### Exercise: setting the in-plane stress of NbAs (I4_1md) by changing the biaxial strain in the (100) plane

In this exercise, we look for the biaxial strain in the (100) plane at which NbAs (I4_1md) has an in-plane stress of -3.7 GPa, to within 0.7 GPa. The calculations use PET-OMat-S in UPET 0.3.1. The available runs cover -3, -1.5, +1.5 and +3 %, and no other settings.

Starting at +1.5 %, we obtain 3.0 GPa. The current value is too high. We know that more stretching needs more tensile stress. That points to -3 % as the next setting, and it gives -7.6 GPa. Fitting a straight line through the last two runs gives about -1.3 % for the target. The next run is therefore at -1.5 %, the nearest available setting, and gives -3.5 GPa. The result is within the tolerance, and the search is finished after three runs.